## Data on Sc6InN7 (R-3m): volume per atom versus biaxial strain in the (0001) plane

The search described below seeks the biaxial strain in the (0001) plane at which Sc6InN7 (R-3m) has a volume per atom of 12.0 Å³, within 0.1 Å³, with every run done with PET-MAD-S 1.6 in UPET 0.3.1. Runs are available at 0, +1.5, +3 and +4.5 % and at no other settings, which means the setting in question can only be one of these.

Starting at +1.5 %, the calculation gives 11.7 Å³. It is known that stretching a crystal usually gives it more volume. With the current value too low, this pointed the search toward +3 %, and the run there gave 12.0 Å³. Since the value is within the tolerance, the search ends at this run, having used two runs in total.